Search among crystals that contain indium for a specified transverse speed of sound

Among 12 crystals that contain indium, one is sought whose transverse speed of sound equals 2.04 km/s to within 0.05 km/s. Calculations with PBEsol in the unnamed plane-wave code are made for a single candidate at a time. The table below lists the known mean atomic mass of each candidate.

| candidate | mean atomic mass (u) |
|---|---|
| LiIn2BiSeS (Imm2) | 92.77 |
| Ga3In3SbAs5 (Cm) | 87.50 |
| Ga3In2P5 (R3m) | 59.37 |
| In3AsP2 (P-4m2) | 80.22 |
| Al2GaIn2Sb5 (R3m) | 96.21 |
| In4Se3S (Pm) | 91.03 |
| InCuSe2 (P3m1) | 84.08 |
| AlIn2N3 (Immm) | 49.77 |
| LaInGe (P6_3/mmc) | 108.79 |
| In3Ag3Te5Se (Cm) | 115.42 |
| In2CuO4 (spinel) | 51.03 |
| In2Ag2SeS3 (C2) | 77.57 |

Earlier results for crystals that contain indium show that those with a higher mean atomic mass mostly have a lower transverse speed of sound, and this guides the choice of candidates.

1. Starting with Ga3In2P5 gives a transverse speed of sound of 3.06 km/s.
2. With the value above the target, a candidate with a higher mean atomic mass is needed, and LiIn2BiSeS (92.77 u) gives 1.55 km/s.
3. A straight line through the two most recent results gives an estimated mean atomic mass of 81.93 u for the target. In3AsP2, whose mean atomic mass of 80.22 u is the nearest available, gives 2.44 km/s.
4. Drawing a straight line through the two latest results gives a mean atomic mass of about 85.86 u. Ga3In3SbAs5, with 87.50 u, is the nearest of those remaining and gives 2.35 km/s.
5. This is too high, so a crystal with a higher mean atomic mass comes next: In4Se3S, whose mean atomic mass is 91.03 u. It gives 1.79 km/s.

On the basis of the search rule and the values obtained, the required mean atomic mass lies between 87.50 u and 91.03 u. None of the candidates not yet calculated has a mean atomic mass in this interval, and the search therefore stops here. The nearest value obtained was 1.79 km/s, for In4Se3S.